Task for Mg5In2 (C2/m): tune the share of In replaced by Al until the formation energy hits -0.034 eV/atom, within 0.004 eV/atom. All runs use PBE in VASP 6.6.1. The setup allows runs at 0, 25, 50, 75 and 100 % and at no other settings.

We start at 100 % and get 0.010 eV/atom. The first run sits at an end of the available settings and comes out too high. That leaves settings on one side only. Next is 75 %, which gives -0.011 eV/atom. A straight line through the last two runs reaches the target at about 48 %. The nearest available setting is 50 %, and it gives -0.036 eV/atom. That is within the tolerance. The search takes three runs in total.

Here are the runs from this entry, in the order they ran.

```
share replaced (%)	formation energy (eV/atom)
100	0.010
75	-0.011
50	-0.036
```